The aim is to find the share of P replaced by As at which In2SbP (P3m1) has a lattice parameter c of 7.336 Å, within 0.006 Å. Each run is an RPBE+D3 calculation in VASP. Only 0, 33.3, 66.7 and 100 % are possible as settings for the runs.

The first setting is 100 %, and it gives 7.416 Å.

The result of the first run, taken at an end of the available settings, is too high. This leaves the settings on one side only. With 33.3 %, the calculation gives 7.340 Å. This is within the tolerance. The search is complete.